A crystal with the wanted effective electron mass among crystals of space group R-3m

This entry follows a search through 8 crystals of space group R-3m for an effective electron mass of 1.201 mₑ, within 0.010 mₑ. Each candidate is calculated in turn with PW91, using VASP 6.6.1.

From earlier calculations, the candidates have the following values of band gap:

```json
[
  {"candidate": "Cs2Ga2SO3", "band gap (eV)": 1.897},
  {"candidate": "MgGeN2", "band gap (eV)": 2.250},
  {"candidate": "MgZnSe2", "band gap (eV)": 0.314},
  {"candidate": "SiGe", "band gap (eV)": 0.372},
  {"candidate": "Cs2Sc2SO3", "band gap (eV)": 2.992},
  {"candidate": "InAlN2", "band gap (eV)": 1.713},
  {"candidate": "NaScO2", "band gap (eV)": 3.985},
  {"candidate": "K2ZnS2O6", "band gap (eV)": 3.762}
]
```

Earlier results for crystals of space group R-3m show that those with a larger band gap mostly have a larger effective electron mass. This helps decide which candidate to try next. First up is SiGe. Its effective electron mass comes out at 0.047 mₑ. That is too low, so next comes a crystal with a larger band gap: NaScO2, at 3.985 eV. It gives 1.198 mₑ. That matches the target of 1.201 mₑ, so the search ends here.